Tuning the lattice parameter c of NaCoO2 (R-3m) by pressure

Search over pressure for NaCoO2 (R-3m). Goal: lattice parameter c = 15.31 Å within 0.04 Å. Runs: revPBE, GPAW 26.7.0. Runs are available only at 0, 5, 10, 15 and 20 GPa.

The first calculation, at 0 GPa, gives 15.79 Å. 5 GPa was chosen next because pressure usually shortens the lattice parameters and the value so far is too high. It gives 15.54 Å. Estimate by straight line: 9.6 GPa. Next run at 10 GPa: 15.32 Å. That meets the tolerance. No further runs needed.